Searching crystals of space group Pm for a target band gap

Which of 11 crystals of space group Pm has a band gap of 4.8 eV, within 0.1 eV? The band gap is calculated with PBE in Quantum ESPRESSO 7.5, one candidate at a time. The crystal structures were relaxed beforehand with PBEsol, a different method from the one used for these values.

The mean atomic mass of each candidate is already known and is listed below.

\begin{tabular}{lr}
\hline
candidate & mean atomic mass (u) \\
\hline
Ba2Sc4ZrHfO12 & 45.81 \\
Mg4Se3S & 45.77 \\
Li6AsPO8 & 17.22 \\
NiAg5Sn2 & 104.43 \\
Pb4SeS3 & 125.49 \\
Al2GaInSb4 & 90.69 \\
CoPtRu2Si4 & 71.06 \\
Al4Sb2AsP & 57.17 \\
Cd4SeS3 & 78.10 \\
Zn3Pd3GeSn & 88.34 \\
Pb2TeSeO6 & 71.70 \\
\hline
\end{tabular}

The choice is guided by a trend seen earlier for crystals of space group Pm. Those with a higher mean atomic mass mostly show a smaller band gap.

The search begins with CoPtRu2Si4, whose band gap is 0.0 eV. The value falls short, so the next choice is Li6AsPO8, with a lower mean atomic mass of 17.22 u. It comes out at 4.8 eV. That matches the target 4.8 eV within the tolerance, and the search ends after two runs.